At which biaxial strain in the (010) plane does the strain normal to the plane of Si2GeN4 (Cc) come to 0.313 %, within 0.060 %? Calculations with PET-OMAD-S in UPET are used to answer this. Results can be obtained for -1, -0.5, +0.5 and +1 %, and for no setting in between or beyond.

Starting at -1 %, the result is 0.621 %.

So far the result is too high. It is known that a crystal that is stretched in a plane usually gets thinner across it. This points to -0.5 % as the next setting, and it gives 0.311 %.

This meets the target within the tolerance. The search ends after two runs.